## Biaxial strain in the (001) plane as a control on the mean nearest-neighbour distance of Si5GeN8 (I-4)

We ask at which biaxial strain in the (001) plane the mean nearest-neighbour distance of Si5GeN8 (I-4) reaches 1.7554 Å, within 0.0008 Å, and answer this with PBEsol calculations in VASP. Calculations are available only at the following settings: 0, +1, +2 and +3 %.

At 0 %, the initial run returns 1.7499 Å. The current value is too low, and the physics offers a clear guide here: stretching a crystal usually moves its atoms apart. Following this, the search turns to +1 %, where the value is 1.7554 Å. This meets the target of 1.7554 Å within the tolerance, which concludes the search after two runs.